At which pressure does the mean nearest-neighbour distance of Sm2TiAlO6 (P4/mmm) come to 2.030 Å, within 0.001 Å? I settle this with MACE-MPA-0 calculations in MACE. I can run the calculations only at the following settings: 0, 1.5, 3 and 4.5 GPa.

Run 1 is at 0 GPa. It gives 2.041 Å.

The last run left the value too high. Given that pressure usually brings the atoms closer together, the next setting should be 3 GPa. With it I get 2.031 Å. The result lies within the tolerance. I end the search after two runs.